**Finding the pressure that gives CaZrI2O2 (P4mm) a chosen lattice parameter a**

The aim is to find the pressure at which CaZrI2O2 (P4mm) has a lattice parameter a of 3.792 Å, within 0.001 Å. The runs were made with PBE+D3(BJ) in VASP 6.6.1. Runs are possible at 0, 0.5, 1 and 2 GPa, and not at any setting in between.

The first run, at 0 GPa, gives 3.806 Å. Here the value is too high, and pressure usually shortens the lattice parameters. This points to 0.5 GPa as the next setting, which yields 3.799 Å. A straight line through the last two runs reaches the target at about 1.00 GPa. The nearest available setting is 1 GPa, which gives 3.792 Å. The result lies within the tolerance, and the search stops here.